The goal is the share of Pb replaced by Sn that brings the band gap of CsPbCl3 (cubic perovskite) to 0.52 eV, with a tolerance of 0.06 eV. The runs use PBEsol in GPAW 26.7.0. Only the settings 0, 25, 50, 75 and 100 % are available for runs.

A first run at 0 % returns 1.76 eV. The first run uses a setting at the end of the available range and gives a value that is too high. Only settings on one side remain, so the next run uses 50 %, which gives 1.07 eV. A linear estimate from the last two runs puts the target near 90 %. We run at 100 %, the closest available setting, and obtain 0.53 eV. The target of 0.52 eV is met within the tolerance, so no further run is needed.